The question was which of 16 crystals that contain calcium had a minimum direct gap of 2.39 eV, within 0.10 eV. We calculated the minimum direct gap one candidate at a time, with PBE in SIESTA. We started from earlier results. The table gives the formation energy for each candidate.

```
candidate	structure	formation energy (eV/atom)
BaCaHfTiO6	F-43m	-3.267
Ca2SbF	R-3m	-1.825
SrCaSn2O6	Pmm2	-2.072
CaMgF4	P4/mmm	-3.772
SrCaO2	P4/mmm	-2.959
Ca4Sb2O	I4/mmm	-1.708
CaZnO2	P-6m2	-2.125
Na2Ca2SbAs	P4mm	-0.753
CaLiAs	P-62m	-1.120
BaSrCaMgSn2O8	P3m1	-2.218
NaCa2Nb3O10	P4/mmm	-2.787
CaMgCl4	P4/mmm	-2.123
CaPtB2O6	R-3	-2.188
CaMg7Si4	P-43m	-0.180
CaH2	Pnma	-0.669
SrCaZrSnO6	P4/mmm	-2.775
```

Earlier results for crystals that contain calcium showed a pattern. Those with a higher formation energy mostly had a smaller minimum direct gap. This guided the choice.

Ca4Sb2O was calculated first. The minimum direct gap was 1.26 eV.

That was too low. So a crystal with a lower formation energy came next: BaSrCaMgSn2O8, with -2.218 eV/atom. It gave 2.07 eV.

The value fell short, so we moved to a lower formation energy. SrCaZrSnO6, at -2.775 eV/atom, gave 1.80 eV.

The value for SrCaZrSnO6 went the wrong way. Formation energy did not explain everything. We kept searching. Since the value is too low, we move to a lower formation energy and calculate BaCaHfTiO6 (-3.267 eV/atom), which yields 2.42 eV.

The target was met by BaCaHfTiO6, at 2.42 eV. That took four runs in all.